## Finding a target degree of spin polarisation near the Fermi level among crystals that contain hafnium

This search goes through 10 crystals that contain hafnium, calculating the degree of spin polarisation near the Fermi level of each in turn with rSCAN in VASP, until one reaches 21.08 % within 4.00 %. Geometries come from an earlier relaxation with PBEsol. For guidance, the known mean atomic mass of each candidate appears in the following table.

```
candidate,structure,mean atomic mass (u)
HfTi2CrN4,Pmmm,47.8
HfRuN2,P4/mmm,76.9
HfFeNO,R3m,66.1
HfCrNO,R3m,65.1
HfCo2Sn,Heusler,103.8
HfTiCrN3,Imm2,53.4
Hf2Cr3N5,I4/mmm,58.3
Hf3Co3SiGe2,P-62m,98.4
Zr2HfVN4,Pmm2,58.5
HfCrCN,R3m,64.1
```

Among crystals that contain hafnium, earlier results show that a higher mean atomic mass mostly goes with a higher degree of spin polarisation near the Fermi level, and the choice follows this.

For HfCrCN, the first candidate, the degree of spin polarisation near the Fermi level is 57.73 %.

With the value too high, HfTi2CrN4 is tried next for its lower mean atomic mass of 47.8 u. Result: 1.92 %.

Drawing a straight line through the last two points suggests a mean atomic mass of roughly 53.4 u, so HfTiCrN3 (53.4 u) is next. It gives 22.57 %.

That matches the target of 21.08 %, so this is the crystal the search was looking for. Total: three runs.